**Locating, among crystals of space group P-6m2 that contain silicon, a crystal of given mean nearest-neighbour distance**

Among 11 crystals of space group P-6m2 that contain silicon, I looked for one with a mean nearest-neighbour distance of 2.7721 Å within 0.0300 Å, calculating the mean nearest-neighbour distance with PBE in VASP for one candidate at a time.

The table below gives the known mean atomic mass of every candidate.

| candidate | mean atomic mass (u) |
|---|---|
| Ti6AlSiC4 | 32.5 |
| Ti4PdSi | 54.3 |
| AlW6SiC4 | 100.5 |
| SiCO4 | 17.3 |
| YMn6SiGe2Sn3 | 72.9 |
| NdFeCuSi3 | 58.0 |
| La2Y2Si3 | 77.1 |
| SiC | 20.0 |
| ZrTiSi2 | 48.8 |
| ZrTa6SiC4 | 104.4 |
| Au4Si3Ge3 | 109.0 |

Within crystals of space group P-6m2 that contain silicon, earlier calculations show that the mean nearest-neighbour distance mostly rises together with the mean atomic mass, such that a higher mean atomic mass means a larger mean nearest-neighbour distance. The search followed this trend.

I started the search with YMn6SiGe2Sn3, whose mean nearest-neighbour distance came out as 2.6220 Å. With the result too low, I selected La2Y2Si3, which has a higher mean atomic mass of 77.1 u. It yielded 2.7863 Å. The crystal thus meets the criterion, and the search was complete after two runs.